Finding the biaxial strain in its plane that gives Mo2SeS3 (single layer) its wanted minimum direct gap

For Mo2SeS3 (single layer), we search for the biaxial strain in its plane that brings the minimum direct gap to 1.35 eV, within 0.02 eV. Each run uses MS2 in GPAW. We use crystal structures that r2SCAN relaxed beforehand. Only the settings -2.4, -1.2, 0, +1.2 and +2.4 % are available for a run, and the search stays within them.

The first run, at 0 %, gives 1.58 eV. The value is too high, but one run cannot tell us the direction. So we try +1.2 % and obtain 1.46 eV. A linear estimate from the last two runs puts the target near +2.3 %. We run the nearest available setting, +2.4 %, and obtain 1.35 eV. The search ends here, since the result matches 1.35 eV within the tolerance.